Which shear strain between [0001] and [1-100] puts the mean nearest-neighbour distance of TaMoCN (P3m1) where I want it

Goal: a mean nearest-neighbour distance of 2.175 Å for TaMoCN (P3m1), within 0.001 Å, by tuning the shear strain between [0001] and [1-100]. Calculations: PBE in the unnamed plane-wave code. The settings open to me are 0, +1.2, +2.4 and +3.6 %, and nothing else.

The first run, at +2.4 %, gives 2.184 Å.

Too high. With a single point I cannot tell the direction, so I tried +3.6 % as well and got 2.176 Å. Close enough to 2.175 Å. Search done.